The question is which of 10 crystals of space group Immm has a Fermi velocity of 5.06 ×10⁵ m/s, within 0.10 ×10⁵ m/s. The Fermi velocity is calculated for one candidate at a time with LDA in FLEUR. All calculations use structures relaxed beforehand with PBEsol. For all candidates the mean atomic mass is available in advance. It is listed below.

```
candidate,mean atomic mass (u)
TaCu2,102.68
NiCu2,61.93
VCu2,59.34
AuPd2,136.60
AlMo3,78.71
Pt2Mo,162.04
VNi2,56.11
Ni2Mo,71.11
Cu2Pt,107.39
ReW3,184.43
```

For crystals of space group Immm, previous calculations indicate that the Fermi velocity is mostly higher where the mean atomic mass is higher. The candidates are selected on this basis. The first calculation, for Cu2Pt, yields a Fermi velocity of 6.39 ×10⁵ m/s. The value lies above the target. Choosing a lower mean atomic mass, the next candidate is NiCu2 at 61.93 u, giving 4.70 ×10⁵ m/s. By a linear estimate, the target corresponds to a mean atomic mass of about 71.61 u. The candidate nearest to this, Ni2Mo at 71.11 u, yields 3.88 ×10⁵ m/s. Against the expected tendency, Ni2Mo lies further from the target than the previous candidate. The mean atomic mass is thus not the only factor, and the search goes on. Since the value is too low, the search moves to a higher mean atomic mass and takes TaCu2 (102.68 u), which yields 5.10 ×10⁵ m/s. With 5.10 ×10⁵ m/s, TaCu2 satisfies the target, and the search is complete after four runs.